At which biaxial strain in the (100) plane does the volume per atom of GaFe2Co3 (P4/mmm) come to 11.44 Å³, within 0.03 Å³? We settle this by calculations with PBEsol in VASP. Calculations are available only at the following settings: -3, -1.5, 0, +1.5 and +3 %.

At 0 %, the first run gives 11.15 Å³. The value so far is too low. Since stretching a crystal usually gives it more volume, the next setting to try is +3 %, which gives 11.44 Å³. Since this agrees with 11.44 Å³ within the tolerance, the search is complete after two runs.